The search asks which of 13 crystals that contain oxygen has a band gap of 4.5 eV, within 0.2 eV. The band gap is calculated with HSE06@PBE in GPAW, one candidate at a time. The calculations start from crystal structures that had previously been relaxed with PBE+D3(BJ).

The following table lists the candidates together with their mean atomic masses, which were available beforehand.

```json
[
  {"candidate": "LiInO2", "structure": "P4/nmm", "mean atomic mass (u)": 38},
  {"candidate": "Sb2S2O", "structure": "P4/nmm", "mean atomic mass (u)": 65},
  {"candidate": "BPO4", "structure": "I222", "mean atomic mass (u)": 18},
  {"candidate": "CdBiClO2", "structure": "P2_1/m", "mean atomic mass (u)": 78},
  {"candidate": "MgSnO3", "structure": "P4mm", "mean atomic mass (u)": 38},
  {"candidate": "AlHO2", "structure": "Cmc2_1", "mean atomic mass (u)": 15},
  {"candidate": "ZnSnO2", "structure": "Imma", "mean atomic mass (u)": 54},
  {"candidate": "Si3Bi2O9", "structure": "P6_3/m", "mean atomic mass (u)": 46},
  {"candidate": "NbAsO4", "structure": "Pmn2_1", "mean atomic mass (u)": 39},
  {"candidate": "LiSe2ClO2", "structure": "Imm2", "mean atomic mass (u)": 39},
  {"candidate": "GeO2", "structure": "I4/m", "mean atomic mass (u)": 35},
  {"candidate": "ZnO", "structure": "rock salt", "mean atomic mass (u)": 41},
  {"candidate": "AlHO2", "structure": "Pmmn", "mean atomic mass (u)": 15}
]
```

Among crystals that contain oxygen, earlier results indicate that a higher mean atomic mass mostly goes with a smaller band gap, so the search was steered by the mean atomic mass of each candidate.

The first candidate is NbAsO4, which gives 4.1 eV.

The result is too low. A crystal with a lower mean atomic mass is chosen next, namely LiInO2, with 38 u, and the calculation gives 2.6 eV.

The result for LiInO2 moved away from the target, against the rule of thumb, which shows that the mean atomic mass is not all that matters. The search continues from here. Being below the target, this calls for a lower mean atomic mass. The next candidate is therefore BPO4, whose mean atomic mass of 18 u leads to 8.0 eV.

The last two results, joined by a straight line, point to a mean atomic mass of about 31 u. Since GeO2 comes nearest among those left, with 35 u, it is calculated next and gives 4.4 eV.

This crystal is therefore the one the search was looking for, found after four runs.